We search for the biaxial strain in the (001) plane that brings the density of Sc5AlN6 (C2/m) to 4.003 g/cm³ within 0.010 g/cm³, using PBE in VASP. We can run calculations only at 0, +1, +2 and +3 %.

A first calculation at 0 % returns 4.196 g/cm³. The current result is too high, and stretching a crystal usually lowers its density. The search therefore tries +2 % next and obtains 4.066 g/cm³. The straight line through the two latest runs hits the target at about +3.0 %. We take +3 %, the nearest setting, and obtain 4.003 g/cm³. This meets the target: +3 % gives 4.003 g/cm³, after three runs.